At what thickness of a film with (110) faces does the surface energy of MgHfN2 (I-42d) come to 1.745 J/m², within 0.004 J/m²? To answer this, we carried out PBE calculations with GPAW 26.7.0. The setting can take only the values 3.4, 5.1, 6.9 and 8.6 Å, and no other values were available for the calculations.

At 8.6 Å, the first calculation yields 1.756 J/m². Because the first run was made at an extreme setting and its value came out too high, the search can move in one direction only. With 6.9 Å, the result is 1.746 J/m². This value is close enough to the target of 1.745 J/m², and no further runs are needed.